We look for a crystal among 10 crystals of space group Cm whose band gap is 0.964 eV, to within 0.100 eV. Each candidate is calculated separately with LDA, using GPAW 26.7.0. The crystal structures had been relaxed with PBEsol before these calculations. We already know the mean atomic mass of all candidates, as listed here.

```
candidate,mean atomic mass (u)
Ca2Si2As3Br3,60
Ti3GeO8,29
Ga4SbP3,62
LuAlGa2O6,44
TaNb2VP4,68
ZrHfTi2Si8,49
Al5GaP6,33
YGa4InN6,47
In4SbP3,84
In6BiSb2P3,103
```

Previous results for crystals of space group Cm suggest a rule we can use here: a higher mean atomic mass mostly comes with a smaller band gap. We pick candidates accordingly. For Ca2Si2As3Br3, the first candidate, the band gap is 0.000 eV. That is too low, so a crystal with a lower mean atomic mass is next: YGa4InN6, with a mean atomic mass of 47 u. It gives 1.344 eV. Linear estimate from the last two points: a mean atomic mass of about 51 u. The closest remaining candidate is ZrHfTi2Si8, at 49 u, and it yields 0.000 eV. After three runs, the search comes to an end without finding the crystal. With a target of 0.964 eV, the results and the guiding rule narrow the mean atomic mass to the range from 47 u to 49 u. None of the candidates not yet computed lies inside it. The result closest to the target was that of YGa4InN6, at 1.344 eV.